A search of crystals of two elements for a given effective hole mass

Calculations with optB88-vdW in SIESTA are used to search 15 crystals of two elements for one with an effective hole mass of 0.97 mₑ, within 0.06 mₑ. Only one candidate is calculated at a time. The table below lists the band gap of the candidates, taken from earlier calculations.

```
candidate         band gap (eV)
KCl (rock salt)            5.28
SrCl2 (fluorite)           5.28
GaSe (R3m)                 0.50
SnS (Cmcm)                 0.45
PbS (rock salt)            0.62
PbCl2 (fluorite)           3.37
ZnSe (R3m)                 1.32
MoTe2 (P6_3/mmc)           0.71
NaBr (rock salt)           4.26
ZnTe (R3m)                 1.23
WS2 (R3m)                  1.02
BaS (rock salt)            2.33
KI (rock salt)             4.13
KBr (rock salt)            4.57
BaO2 (I4/mmm)              2.51
```

For crystals of two elements, earlier results indicate that the effective hole mass is mostly larger where the band gap is larger. This trend is used in choosing the next candidate.

The first candidate is KCl, and its effective hole mass is found to be 1.58 mₑ. Since the result exceeds the target, the next candidate should have a smaller band gap. KI is chosen (4.13 eV), and 0.96 mₑ is obtained. This crystal meets the target within the tolerance, and no further candidates are examined after two runs.